This search looks for the thickness of a film with (001) faces at which MgAl2Cu (Cmcm) has a density of states near the Fermi level of 0.809 states/eV per atom, within 0.020 states/eV per atom. Each run uses PBEsol in GPAW. Runs are available only at 3.6, 7.1, 10.7 and 14.2 Å.

The first setting is 7.1 Å. It gives 0.507 states/eV per atom.

This is below the target. A second run at 3.6 Å is needed to see the trend. It gives 0.805 states/eV per atom. This is within the tolerance of the target, so the search stops.